Goal: a density of 3.52 g/cm³ (tolerance 0.05 g/cm³) for Zn3As2S2Cl8 (C2/m), by adjusting the pressure. Method: PBEsol in VASP. The available settings are limited to 0, 1, 2 and 4 GPa, and I have no runs at any other value.

The first run, at 0 GPa, gave 2.85 g/cm³. At this point the result is too low. I know that pressure raises the density, so the next setting to try is 2 GPa. It gave 3.67 g/cm³. With the target between 0 GPa and 2 GPa, the next run was at 1 GPa. The result was 3.55 g/cm³. The result lies within the tolerance of the target, so no further runs are needed. The exact target of 3.52 g/cm³ corresponds to roughly 0.96 GPa, interpolated between the runs.